Tuning the minimum direct gap of KAg2AsO4 (I-42m) by thickness of a film with (100) faces

Using PBEsol in the unnamed code, we look for the thickness of a film with (100) faces at which the minimum direct gap of KAg2AsO4 (I-42m) comes to 0.351 eV, with a tolerance of 0.020 eV. For this question, the available settings are 5.9, 8.8, 11.8 and 14.7 Å, and we cannot compute any values in between.

The first run, at 5.9 Å, gives 0.861 eV. I start at one end of the range, and the result is too high. This leaves settings on one side only. With 8.8 Å, the value becomes 0.603 eV. The last change helps but falls short, so the next run goes further, to 11.8 Å. It yields 0.454 eV. We keep the direction of the last step and go further, to 14.7 Å, where we get 0.364 eV. The result falls within the tolerance, so no further run is needed.